What biaxial strain in the (001) plane brings the volume per atom of Ga3Sb2As (I-4m2) to 25.06 Å³, within 0.08 Å³? This was settled by calculations with LDA, using CP2K 2026.2. Calculations are restricted to the settings -3, -1.5, 0, +1.5 and +3 %, and no others can be run.

First, a run at 0 % was made, giving 25.90 Å³.

It is known that stretching a crystal usually gives it more volume. With the current value too high, the search was therefore moved to -1.5 %, where 25.46 Å³ was found.

By a linear estimate through the last two runs, about -2.9 % would be needed. At -3 %, the nearest setting available, 25.01 Å³ was obtained.

This lies within the tolerance, and the search was stopped after three runs.